Goal: a lattice parameter a of 3.076 Å ± 0.003 Å for NbAl2 (I4/mmm), by varying the pressure. Calculations: r2SCAN, the unnamed code. The calculations can be run at 0, 3, 6 and 9 GPa and at no other setting.

Start at 0 GPa, which gives 3.097 Å. The value is too high. Since pressure usually shortens the lattice parameters, the next setting is 6 GPa, which gives 3.053 Å. Drawing a straight line through the last two results gives roughly 2.9 GPa. The closest setting, 3 GPa, yields 3.074 Å. The target of 3.076 Å is met within the tolerance, and the search stops here.